### On the strain along [1-100] under uniaxial stress required for a given band gap of GaSe (P-6m2)

At what strain along [1-100] under uniaxial stress does the band gap of GaSe (P-6m2) reach 1.10 eV, to within 0.02 eV? This question is addressed here by calculations with PBEsol+D3(BJ) in GPAW. The structures used here are those obtained from a previous relaxation with HSE06+D3. The set of settings at which calculations were possible is limited to -3.6, -2.4, -1.2 and 0 %.

The starting point is -2.4 %, for which the calculation returns 1.15 eV.

This value is too high. Since a single run does not indicate in which direction to proceed, a second calculation is made at -3.6 %, which yields 1.16 eV.

The previous step went in the wrong direction. The next run is therefore placed on the opposite side, at -1.2 %, and yields 1.04 eV.

No available setting meets the target. The target of 1.10 eV lies between the results for the neighbouring settings -2.4 % and -1.2 %, yet neither result falls within the tolerance. The closer of the two is -2.4 %, with 1.15 eV. Linear interpolation between them reaches the target at approximately -1.9 %.